For FeCoNi2 (R3m), the pressure is varied until the volume per atom is within 0.02 Å³ of 10.86 Å³. The runs use PET-OMat-S in UPET. Results can be obtained for 0, 1.5, 3 and 6 GPa, and for no setting in between or beyond.

The first run, at 0 GPa, gives 11.22 Å³.

The last result is too high. Given that pressure lowers the volume per atom, the search moves to 1.5 GPa. This setting yields 11.13 Å³.

A linear estimate based on the last two runs gives roughly 6.0 GPa. The next run uses 6 GPa, nearest to that, and yields 10.85 Å³.

This meets the target within the tolerance. The search ends after three runs.